This example searches 14 crystals that contain magnesium for a band gap of 2.52 eV, within 0.10 eV. Using VASP with LDA, we calculate the candidates one by one. We start from the mean atomic mass, which is known for all candidates. It is listed here:

```json
[
  {"candidate": "MgZnSe2", "structure": "P3m1", "mean atomic mass (u)": 61.9},
  {"candidate": "Mg2HfTiO6", "structure": "Fm-3m", "mean atomic mass (u)": 37.1},
  {"candidate": "MgZn2Se3", "structure": "P3m1", "mean atomic mass (u)": 65.3},
  {"candidate": "Mg2SO", "structure": "I-42d", "mean atomic mass (u)": 24.2},
  {"candidate": "MgZn4CdSe6", "structure": "P3m1", "mean atomic mass (u)": 72.7},
  {"candidate": "Tm4MgHgS8", "structure": "F-43m", "mean atomic mass (u)": 82.6},
  {"candidate": "MgO", "structure": "zinc blende", "mean atomic mass (u)": 20.2},
  {"candidate": "Mg2ZnSeS2", "structure": "Cm", "mean atomic mass (u)": 42.8},
  {"candidate": "CaMg2S3", "structure": "P-3m1", "mean atomic mass (u)": 30.8},
  {"candidate": "Na2Mg3Te4", "structure": "P-43m", "mean atomic mass (u)": 69.9},
  {"candidate": "Mg2CuAg3", "structure": "R-3m", "mean atomic mass (u)": 72.6},
  {"candidate": "LaMg", "structure": "CsCl type", "mean atomic mass (u)": 81.6},
  {"candidate": "Mg2CdHg2Te5", "structure": "I-4m2", "mean atomic mass (u)": 120.0},
  {"candidate": "SrMgScCd", "structure": "P4mm", "mean atomic mass (u)": 67.3}
]
```

For crystals that contain magnesium, a higher mean atomic mass has mostly gone together with a smaller band gap in earlier results. We use this to decide which candidate to try.

The search starts with Na2Mg3Te4, which gives 2.10 eV.

As the value falls short of the target, a crystal with a lower mean atomic mass is chosen next. This is MgZn2Se3, at 65.3 u, and the result is 1.47 eV.

The rule of thumb does not hold for MgZn2Se3, whose result lies further from the target. Clearly more than the mean atomic mass counts here, and we continue. As the value falls short of the target, a crystal with a lower mean atomic mass is chosen next. This is Mg2ZnSeS2, at 42.8 u, and the result is 2.38 eV.

Joining the last two results with a straight line points to a mean atomic mass near 39.3 u. The closest remaining candidate is Mg2HfTiO6, at 37.1 u, which yields 1.21 eV.

Mg2HfTiO6 does not behave as the rule of thumb predicts, since its result moved away from the target. So other factors besides the mean atomic mass play a part, and the search continues. As the value falls short of the target, a crystal with a lower mean atomic mass is chosen next. This is MgO, at 20.2 u, and the result is 3.71 eV.

A straight line through the last two results puts the target at a mean atomic mass of about 28.2 u. Of the remaining candidates, CaMg2S3 comes nearest, with 30.8 u, and gives 2.51 eV.

This crystal therefore meets the target, and the search stops after six runs.